### The biaxial strain in the (001) plane at which Cs2Sn2I3Br3 (Pmmm) reaches a given density

At what biaxial strain in the (001) plane does the density of Cs2Sn2I3Br3 (Pmmm) come to 4.151 g/cm³, within 0.010 g/cm³? This is answered by calculations with PBE, carried out in VASP 6.6.1. The data set contains runs for -1.5, -0.75, 0, +0.75 and +1.5 %, and for no other settings.

A first run is made at 0 %. It gives 4.078 g/cm³. We know that stretching a crystal usually lowers its density. With the value so far too low, the next run is placed at -0.75 %. It gives 4.130 g/cm³.

The result came closer to the target but did not reach it, so the search continues to -1.5 %. There the result is 4.184 g/cm³. No available setting gives a result close enough to 4.151 g/cm³. The target lies between the results of two neighbouring settings, -1.5 % and -0.75 %, and neither is within the tolerance. -0.75 % comes closest, with 4.130 g/cm³. On a straight line between the two results, the target falls at about -1.04 %.

For reference, every run mentioned so far is collected in the following table in the order it was carried out.

\begin{tabular}{lr}
\hline
strain (\%) & density (g/cm³) \\
\hline
0 & 4.078 \\
-0.75 & 4.130 \\
-1.5 & 4.184 \\
\hline
\end{tabular}